### Which of the crystals of space group R3m reaches the wanted minimum optical phonon frequency

The aim is to find, among 11 crystals of space group R3m, one with a minimum optical phonon frequency of 88.30 cm⁻¹, within 3.00 cm⁻¹. Candidates are calculated one after another with revPBE+D3(BJ) in CP2K 2026.2.

Previous calculations provide the mean nearest-neighbour distance for all candidates:

| candidate | mean nearest-neighbour distance (Å) |
|---|---|
| SiPbAs2 | 2.44 |
| SnPbBiP | 2.67 |
| Cd3Hg2SeS4 | 2.55 |
| GePbAs2 | 2.51 |
| ZnGeN2 | 1.88 |
| SnPbAsP | 2.59 |
| CdHgSeS | 2.57 |
| As2Te2S | 2.72 |
| Al2AsP | 2.36 |
| Zn2Cd3SeS4 | 2.44 |
| SnPbSbP | 2.64 |

The search relies on a trend seen in earlier results for crystals of space group R3m. Those with a larger mean nearest-neighbour distance mostly have a lower minimum optical phonon frequency.

For a start, As2Te2S is taken. Its minimum optical phonon frequency is 16.21 cm⁻¹. Too low. The search moves to a smaller mean nearest-neighbour distance and takes Al2AsP (2.36 Å). Its result is 86.74 cm⁻¹. That settles it: this is the crystal that was looked for.